This search targets a volume per atom of 17.408 Å³, within 0.030 Å³, for La3YO6 (R-3), varying the biaxial strain in the (0001) plane. All runs use MACE-MPA-0 in MACE 0.3.16. Calculations are available only at the following settings: -3, -2, -1 and 0 %.

A first calculation at -3 % gives 17.351 Å³. It is known that stretching a crystal usually gives it more volume. As the value was too low, the search moved to -1 %, and the result was 17.650 Å³. With the target between the results at -3 % and -1 %, -2 % is chosen next. The result is 17.506 Å³. Neither -3 % nor -2 % gives a result within the tolerance of the target value, although the target of 17.408 Å³ lies between their results and no setting lies between them. The best available result is 17.351 Å³, at -3 %. By linear interpolation, the target would be reached near -2.6 %.